Among 12 crystals that contain titanium, find one with an elastic constant C44 of 25 GPa to within 4 GPa. Each candidate needs its own PBEsol calculation in the unnamed plane-wave code.

We start from known values. Earlier calculations give the mean nearest-neighbour distance listed here for each candidate.

```
candidate	structure	mean nearest-neighbour distance (Å)
TiIn3C3	P6_3/mmc	2.25
BaTiO3	R3m	2.06
Ti3CN2	P-3m1	2.11
TiVC	P4/nmm	2.01
Ti3Al2Mo	P-3m1	2.67
TiVN	P4/nmm	1.97
Ba2ZrTiS6	Fm-3m	2.60
BaTiO3	cubic perovskite	2.15
TiAlCoRu	F-43m	2.55
Ba2ZrTiSe6	Fm-3m	2.72
Ti3MoSi2	P-3m1	2.56
BaSrTi2O6	R3m	2.06
```

Earlier results for crystals that contain titanium show a pattern. Those with a larger mean nearest-neighbour distance mostly have a lower elastic constant C44. This guides our choice.

Ba2ZrTiS6 comes first. Its elastic constant C44 is 34 GPa. Too high. The next candidate should have a larger mean nearest-neighbour distance. We take Ti3Al2Mo (2.67 Å), which gives 67 GPa. The result for Ti3Al2Mo moved away from the target, against the rule of thumb. So the mean nearest-neighbour distance is not all that counts. We carry on. A larger mean nearest-neighbour distance should bring the value down. So we try Ba2ZrTiSe6, at 2.72 Å. The result is 25 GPa. This crystal meets the target of 25 GPa. The search is complete.